Finding the pressure that gives CaTe (rock salt) a chosen band gap

The aim is to find the pressure at which CaTe (rock salt) has a band gap of 1.27 eV, within 0.01 eV. The runs were made with PBEsol in Quantum ESPRESSO. The choice is limited to 0, 0.5, 1 and 1.5 GPa, since these are the only settings at which runs can be made.

The first run, at 0 GPa, gives 1.31 eV. The first run used a setting at one end of the available range, and its result was too high. Only settings on one side of it remain, so the next run uses 0.5 GPa, which gives 1.27 eV. Since this falls within the tolerance, the search is complete after two runs.